# Mean nearest-neighbour distance target across crystals that contain tellurium

Goal: among 14 crystals that contain tellurium, find one with a mean nearest-neighbour distance of 3.021 Å, within 0.020 Å. Mean nearest-neighbour distance is calculated one candidate at a time with PBE+D4 in CP2K. Candidates with their known mean atomic mass:

| candidate | mean atomic mass (u) |
|---|---|
| Ga2CdTe4 (I-4) | 108.9 |
| As2Te2Se (R3m) | 96.8 |
| AlGaTeSe (P3m1) | 75.8 |
| Cu2BiSbTe4 (P2_1/m) | 121.0 |
| NaBiTeO (P4/nmm) | 93.9 |
| Zn4CdTe5 (I-4m2) | 101.2 |
| AlGa2Tl3TeSe5 (Cm) | 108.5 |
| CdTe5 (Pmna) | 125.1 |
| In2CdTe4 (I-4) | 121.8 |
| GaSbTeSe2 (R3m) | 95.4 |
| Al4TeSeS2 (R3m) | 47.3 |
| Zn2TeS (P-4m2) | 72.6 |
| GaTlTeSe (R3m) | 120.2 |
| CdTe (zinc blende) | 120.0 |

Among crystals that contain tellurium, earlier results link a higher mean atomic mass to a larger mean nearest-neighbour distance in most cases. The search uses this to pick the next candidate.

Starting point Zn2TeS, result 2.443 Å. Result too low. Next candidate CdTe5, mean atomic mass 125.1 u, higher than before. Result 3.020 Å. Target met. This crystal ends the search after two runs.